For Al2PN (P3m1), we look for the thickness of a film with (11-20) faces at which the minimum direct gap comes to 3.024 eV, allowing a deviation of 0.080 eV. Each run uses SCAN in VASP 6.6.1. Before these calculations, all structures were relaxed with a different method, PBE. Calculations are available only at the following settings: 3.5, 5.2, 7 and 8.7 Å.

Starting at 7 Å, the calculation yields 1.927 eV. One run cannot show whether to increase or decrease the setting, and the value is too low. At 8.7 Å we obtain 1.496 eV. The value moved away from the target. Going to the other side, to 5.2 Å, yields 1.999 eV. The last step helped but did not go far enough. At 3.5 Å the result is 3.058 eV. This is within the tolerance, so the search ends.